Target: a mean nearest-neighbour distance of 2.637 Å, within 0.001 Å, for InSe (P6_3/mmc). Setting varied: strain along [1-100] under uniaxial stress. Method: r2SCAN+D3(BJ) in the unnamed plane-wave code. Calculations are available only at -1, 0, +1 and +2 %.

Starting at +2 %, the value is 2.647 Å.

So far the result is too high. Because stretching a crystal usually moves its atoms apart, the search moves to 0 %. The result there is 2.643 Å.

The step helped but did not reach the target. A run further on, at -1 %, yields 2.637 Å.

This is within the tolerance, so the search ends.